Selecting from crystals that contain bromine by effective hole mass

We search 9 crystals that contain bromine for one with an effective hole mass of 1.155 mₑ (to within 0.020 mₑ), calculating candidates one by one with optB88-vdW in SIESTA.

From earlier calculations, the candidates have the following values of band gap.

| candidate | structure | band gap (eV) |
|---|---|---|
| RbPbI2Br | Pmmm | 2.144 |
| Na5Br2Cl3 | Immm | 4.404 |
| Ca2H2BrCl | P4mm | 4.096 |
| TaBiBr8 | P2/m | 0.549 |
| SrSnBr4 | P4/nmm | 2.232 |
| NaBr | rock salt | 4.262 |
| LiBr | wurtzite | 5.022 |
| Na4Br3Cl | Pm-3m | 4.512 |
| KBr | rock salt | 4.574 |

Earlier results for crystals that contain bromine show that those with a larger band gap mostly have a larger effective hole mass, which guides our choice among them.

The first candidate is NaBr, with an effective hole mass of 1.003 mₑ.

Since the value falls short, we try LiBr, whose band gap is larger at 5.022 eV. It gives 1.148 mₑ.

With this result the crystal meets the target of 1.155 mₑ, and we stop after two runs.